**Cd4TeS3 (Pmm2): the share of S replaced by Se required for a given maximum zone-centre vibration frequency**

For Cd4TeS3 (Pmm2), the share of S replaced by Se was sought at which the maximum zone-centre vibration frequency equals 266.2 cm⁻¹, within 4.0 cm⁻¹. The answer was obtained from PBE calculations in VASP 6.6.1. Only 0, 33.3, 66.7 and 100 % are available as settings for these runs.

The first run, at 100 %, gave 174.2 cm⁻¹. Since the first run already used an extreme setting and its value came out too low, the search could only continue in one direction. The next run was made at 33.3 %, which gave 257.0 cm⁻¹. The step brought the value closer, but not close enough, so 0 % was tried next, further in the same direction. It gave 265.8 cm⁻¹. This agrees with the target of 266.2 cm⁻¹ within the tolerance. In total, three runs were made.